For Cr3Ga (Pm-3n), we look for the share of Cr replaced by Nb at which the density of states near the Fermi level equals 0.877 states/eV per atom to within 0.030 states/eV per atom. Each run uses vdW-DF in SIESTA. All crystals entered the calculations in structures previously relaxed with PBEsol. The setting can take the values 0, 33.3, 83.3 and 100 %, and runs at intermediate settings are not possible.

At 83.3 %, the first result is 1.086 states/eV per atom.

Too high, but a single run does not tell us the direction. At 100 % the result is 1.237 states/eV per atom.

Wrong direction: the next run goes to 33.3 %, on the opposite side, and yields 0.883 states/eV per atom.

This is within the tolerance, so the search stops here.